**Identification of a crystal of prescribed electron affinity among films that contain sulfur**

Calculations with PBE in GPAW 26.7.0 were performed for one candidate at a time, in order to identify among 13 films that contain sulfur one whose electron affinity is 5.8 eV, within 0.1 eV. Prior to these calculations, the structures were relaxed with PBEsol.

The band gap of each candidate, as known from earlier calculations, is listed in the following table.

| candidate | crystal structure | film | band gap (eV) |
|---|---|---|---|
| SnS2(110) | I-42d | 8.1 Å | 1.63 |
| CaSO4(110) | F-43m | 6.0 Å | 5.14 |
| Te8S(100) | C2 | 3.7 Å | 1.05 |
| Zn3Te2S(10-10) | – | 11 Å, S at the surface | 1.44 |
| BiSI(010) | Pnma | 4.2 Å | 2.37 |
| Na3PS4(001) | I-43m | 17.3 Å | 2.39 |
| In2S3(0001) | R-3c | 11.7 Å | 0.88 |
| MgZnS2(11-20) | R3m | 7.8 Å | 2.90 |
| NaSnS2(11-20) | R-3m | 7.7 Å | 1.18 |
| InAgTeS(11-20) | R3m | 4.0 Å | 2.56 |
| BeCdSeS(11-20) | R3m | 7.7 Å | 2.32 |
| MgHg2SeS2(11-20) | P3m1 | 4.2 Å | 2.47 |
| Zn2TeS(10-10) | – | 7 Å, S at the surface | 1.92 |

The selection was guided by earlier results for films that contain sulfur, in which a larger band gap is mostly accompanied by a smaller electron affinity.

The calculation for BeCdSeS(11-20), taken first, gave 3.7 eV. This result is too low, so a candidate with a smaller band gap was taken next: Te8S(100), with a band gap of 1.05 eV. It gave 3.6 eV. The result for Te8S(100) moved away from the target, contrary to the rule of thumb, so the band gap does not alone determine the outcome. The search was continued. As the value fell short of the target, In2S3(0001), whose band gap is smaller at 0.88 eV, was calculated next and gave 5.8 eV. This crystal is thus the one that was looked for, and no further candidates were calculated.